Selecting from films with (001) faces that contain oxygen by surface energy

Sought is the one among 10 films with (001) faces that contain oxygen whose surface energy equals 0.87 J/m² within 0.02 J/m². Each candidate is calculated in turn with SevenNet-l3i5 using SevenNet. The table below lists the mean nearest-neighbour distance of each candidate, taken from earlier calculations.

| candidate | crystal structure | film | mean nearest-neighbour distance (Å) |
|---|---|---|---|
| NbNO(001) | P2_1/c | 5.1 Å | 1.92 |
| Al4GeO8(001) | C2/m | 22.8 Å | 1.81 |
| LiInO2(001) | I4_1/amd | 7.0 Å | 2.19 |
| Sr2CuO3(001) | Immm | 18.8 Å | 2.15 |
| SiGeO4(001) | P2_1/c | 7.0 Å | 1.71 |
| MgTi2O5(001) | Cmcm | 15.0 Å | 1.87 |
| HfCdO3(001) | C2/m | 14.1 Å | 2.07 |
| AlGaO3(001) | C2/m | 16.7 Å | 1.81 |
| TaNO(001) | C2/m | 19.2 Å | 1.95 |
| HfGeO4(001) | I4_1/a | 5.2 Å | 1.85 |

Guiding the choice is a trend seen in earlier results for films with (001) faces that contain oxygen: a larger mean nearest-neighbour distance mostly goes with a lower surface energy.

Starting with Sr2CuO3(001), the calculation gives 0.59 J/m².

Too low. Moving to a smaller mean nearest-neighbour distance, the next choice is NbNO(001) (1.92 Å), which yields 0.96 J/m².

A straight line through the last two results puts the target at a mean nearest-neighbour distance of about 1.98 Å. Of the candidates left, TaNO(001) comes nearest (1.95 Å), and it gives 1.07 J/m².

Against the rule of thumb, TaNO(001) moved the result away from the target. Clearly the mean nearest-neighbour distance is not the only factor, and the search goes on. With the value above the target, HfCdO3(001) is tried next for its larger mean nearest-neighbour distance of 2.07 Å. The result is 0.85 J/m².

That is close enough to 0.87 J/m², so the search stops after four runs.